Finding the biaxial strain in the (0001) plane that gives TaV2MoCN3 (P3m1) a chosen volume per atom

For TaV2MoCN3 (P3m1), we search for the biaxial strain in the (0001) plane that brings the volume per atom to 9.508 Å³, allowing a deviation of 0.030 Å³. All runs use MACE-MPA-0 in MACE 0.3.16. Only the following settings are available for runs: -2.4, -1.2, 0, +1.2 and +2.4 %.

The first run, at 0 %, gives 9.817 Å³. Because stretching a crystal usually gives it more volume, a result that is too high points toward −1.2 %. Running at −1.2 %, we obtain 9.659 Å³.

Drawing a straight line through the last two results, we expect the target near −2.3 %. We run at −2.4 %, the closest setting available, and obtain 9.505 Å³. This result is close enough to the target of 9.508 Å³, and we stop here after three runs.